Maximum zone-centre phonon frequency without LO shift among crystals that contain ruthenium

Which of 13 crystals that contain ruthenium has a maximum zone-centre phonon frequency without LO shift of 538.59 cm⁻¹, within a tolerance of 20.00 cm⁻¹? To answer this, the maximum zone-centre phonon frequency without LO shift is computed for each candidate in turn with MACE-MPA-0 in MACE 0.3.16.

The candidates and their known values of the mean atomic mass are presented in the following table.

| candidate | structure | mean atomic mass (u) |
|---|---|---|
| RuPbSO2 | P4/mmm | 74.5 |
| Ta3AlRu2 | P4/mmm | 128.7 |
| BaSrZrRuO6 | Pmmm | 51.3 |
| Ru3Sb | Pmmn | 106.2 |
| SrCaRu2O6 | Amm2 | 42.6 |
| NbRuO4 | P2_1/c | 43.0 |
| AlRuBi2O6 | C2/m | 64.2 |
| NiPtRu2 | Cm | 114.0 |
| Co3Ag2Ru | P3m1 | 82.3 |
| AgRu3 | Cmmm | 102.8 |
| Sr2ZrRuO6 | P4/mmm | 46.4 |
| Sr2ZrRuO6 | I4/m | 46.4 |
| AlNiCuRu | F-43m | 62.6 |

The choice of candidates rests on earlier findings for crystals that contain ruthenium, according to which their mean atomic masses and maximum zone-centre phonon frequencies without LO shift mostly vary in opposite directions.

The first calculation concerns AlNiCuRu and yields a maximum zone-centre phonon frequency without LO shift of 279.00 cm⁻¹. Because this value is below the target, the next calculation concerns SrCaRu2O6, whose mean atomic mass is lower, at 42.6 u. It returns 551.57 cm⁻¹. This crystal thus satisfies the condition of the search, which ends here.